Calculations with PBE+U in VASP, done for one candidate at a time, are used to find which of 13 crystals that contain europium has a maximum atomic spin moment of 6.61 μB, within 0.01 μB. The table below lists the volume per atom of each candidate, taken from earlier calculations.

| candidate | structure | volume per atom (Å³) |
|---|---|---|
| EuScCu12As7 | P-6 | 15.9 |
| Eu2Lu2Ni2C5 | Pmm2 | 15.2 |
| Eu2Hg2RhGe5 | Ibam | 22.8 |
| EuFe4B4 | P4_2/n | 10.6 |
| EuZnPd | Pnma | 22.2 |
| SrEu4Br10 | R-3m | 34.3 |
| Li2EuNb2O7 | Cmcm | 12.2 |
| EuY3Pd4Ge4 | Pmmn | 20.2 |
| Eu3Cu3Bi4 | I-43d | 26.8 |
| Eu2Mn12P7 | P-6 | 13.2 |
| Eu3GaSn2Sb | Cmce | 34.0 |
| EuFe12Co | Fm-3c | 13.7 |
| Eu3Al2Ru6 | Im-3m | 18.5 |

Earlier results for crystals that contain europium show that those with a larger volume per atom mostly also have a larger maximum atomic spin moment. This guides the choice of candidates.

First comes Eu3Cu3Bi4, whose maximum atomic spin moment comes out as 6.73 μB. The next candidate, EuFe4B4, has a smaller volume per atom (10.6 Å³), as the last result was too high. It gives 6.61 μB. This is the crystal that was looked for, and the search ends here.